Using GPAW with HSE06@PBE, we looked for the thickness of a film with (010) faces at which GaInAsP (Pm) attains a band gap of 1.571 eV, accepting results within 0.010 eV. We used structures that had previously been relaxed with PBEsol. Runs are available at 6.1, 10.2, 14.2 and 18.3 Å and at no other settings.

The first run, at 6.1 Å, gives 1.090 eV.
Because the first run was already at a limit of the range and came out too low, the remaining choices all fall on one side. 14.2 Å was next in line and produced 1.601 eV.
Between 6.1 Å and 14.2 Å the result passes the target. A run at 10.2 Å, within that range, gives 1.567 eV.
That result lies within the tolerance, and no further runs were needed. The search took three runs in total.